# Matching a wanted band gap within crystals of space group Cm

Which of these 13 crystals of space group Cm has a band gap of 1.6 eV, within 0.1 eV? The band gap is calculated for one candidate at a time with PBE0@PBE in GPAW 26.7.0. Before the calculations, each structure was relaxed with r2SCAN+D3(BJ).

For guidance, here is the known mean atomic mass of each candidate.

| candidate | mean atomic mass (u) |
|---|---|
| Mo4Te2SeS5 | 73.19 |
| Ga3In3TeSe5 | 89.67 |
| Sb2Te2S | 106.16 |
| Ga8TeSe6S | 74.45 |
| Ga4Te3S | 86.72 |
| Ga2TeSe | 86.50 |
| Ga4TeSe3 | 80.43 |
| Al8Te2Se3S3 | 50.26 |
| WMoSe2S2 | 83.64 |
| GaIn5Te3Se3 | 105.29 |
| Y2Bi2Te3Se3 | 121.55 |
| Bi2As4Te8Se | 121.16 |
| Ga4TeSe2S | 74.56 |

Earlier results for crystals of space group Cm show that those with a higher mean atomic mass mostly have a smaller band gap. We use this to choose the next candidate.

1. First up is Bi2As4Te8Se, with a band gap of 1.2 eV.
2. The last result sits below the target. Next comes Sb2Te2S, with its lower mean atomic mass of 106.16 u, and it gives 1.3 eV.
3. The value falls short, so we pick Ga3In3TeSe5, with a lower mean atomic mass of 89.67 u. Its result is 1.8 eV.
4. That is above the target. A crystal with a higher mean atomic mass should help, so GaIn5Te3Se3 (105.29 u) is next, giving 1.6 eV.

This crystal meets the target, and we stop.